### Strain along [110] under uniaxial stress required for a target uniaxial stress in Y2InPdSn4 (P4/mmm)

This record addresses the following question: at which strain along [110] under uniaxial stress does the uniaxial stress of Y2InPdSn4 (P4/mmm) reach -1.68 GPa, within 0.30 GPa? The answer is determined by calculations with PET-OMat-S in UPET 0.3.1. Results exist for the settings -3, -1.5, +1.5 and +3 % only. Intermediate settings were not computed.

At +1.5 %, the initial calculation yields 0.89 GPa. As more stretching needs more tensile stress, and the value obtained so far was too high, the search continued with -1.5 %. The result was -1.17 GPa. The direction was correct, but the target was not yet reached. At -3 %, the result is -2.51 GPa. No setting meets the tolerance. The target of -1.68 GPa lies between the results for the neighbouring settings -3 % and -1.5 %, but neither is close enough. The closer of the two is -1.5 %, with -1.17 GPa. A straight line between the two results reaches the target at about -2.1 %.